Candidates among crystals of space group P-43m with a prescribed formation energy

Sought: a crystal among 15 crystals of space group P-43m whose formation energy is 0.6750 eV/atom, within 0.0300 eV/atom. The formation energy is obtained with PET-OMat-S in UPET, for one candidate at a time.

Earlier calculations provide the mean nearest-neighbour distance of every candidate. The values are shown below.

```
candidate    mean nearest-neighbour distance (Å)
GaB3P4                                    2.0587
Cd4TeSe3                                  2.7197
GeC7                                      1.6546
BeBi3PS4                                  2.4301
Mn4SnN4                                   1.9679
Ti4Pd3PtGe4                               2.5806
ErY3Ni4Sb4                                2.7415
Mg3HgTe4                                  2.8280
Si5C3                                     1.9983
Mg3Fe3As4                                 2.4495
Ga3SbN4                                   2.0425
Si3Sn5                                    2.6757
Ti3NbC4                                   2.0637
SrLiAl3P4                                 2.4258
Mn3ZnTe4                                  2.7190
```

A trend known from earlier results for crystals of space group P-43m was used: a larger mean nearest-neighbour distance mostly goes with a lower formation energy.

The first candidate is SrLiAl3P4, and its formation energy comes out as −0.5794 eV/atom.

The last value lies below the target. Moving to a smaller mean nearest-neighbour distance, GeC7 (1.6546 Å) is calculated, and 0.6901 eV/atom is obtained.

The target 0.6750 eV/atom is thereby met, so this crystal was taken as the one looked for.